Using PET-OMAD-S in UPET, we calculate the maximum zone-centre phonon frequency without LO shift of 10 crystals that contain aluminium one after another until one reaches 701 cm⁻¹ within 20 cm⁻¹. For each candidate, the bulk modulus is known from earlier calculations and appears in the table below.

```
candidate	bulk modulus (GPa)
ScAl2In2N5 (I-4m2)	157.6
AlGa2In2N5 (I-4m2)	161.2
Al2HgS4 (I-4)	39.9
AlInP2 (R3m)	73.2
InAlSb2 (P-4m2)	46.4
Al2O3 (C2/m)	186.2
ScAl2In3N6 (P3m1)	151.0
Al2BSb2As (P3m1)	65.8
AlGa2Sb2As (P3m1)	53.6
Al3In2As5 (R3m)	60.8
```

For crystals that contain aluminium, earlier results link a higher bulk modulus to a higher maximum zone-centre phonon frequency without LO shift in most cases, which directs the search.

The first candidate, AlGa2Sb2As, gives 351 cm⁻¹.

The value falls short of the target, and we choose AlGa2In2N5, whose bulk modulus is higher at 161.2 GPa. It gives 697 cm⁻¹.

The calculation for AlGa2In2N5 gives 697 cm⁻¹, which meets the target.